At which pressure does ReCl6 (R-3) reach a mean nearest-neighbour distance of 2.283 Å, within 0.001 Å? We answer that by running r2SCAN+rVV10 calculations in VASP. The runs are limited to 0, 2, 4 and 6 GPa, with nothing in between.

Starting at 6 GPa, we get 2.265 Å. We know that pressure usually brings the atoms closer together. With the current value too low, the sensible next step is 4 GPa, and that gives 2.270 Å.

If you draw a straight line through the last two points, it reaches the target near -1.2 GPa. So we go to 0 GPa, the closest available, and get 2.284 Å. So we're within the tolerance, and that ends the search.

Putting all of those runs in one place, in order, gives the following table.

| pressure (GPa) | mean nearest-neighbour distance (Å) |
|---|---|
| 6 | 2.265 |
| 4 | 2.270 |
| 0 | 2.284 |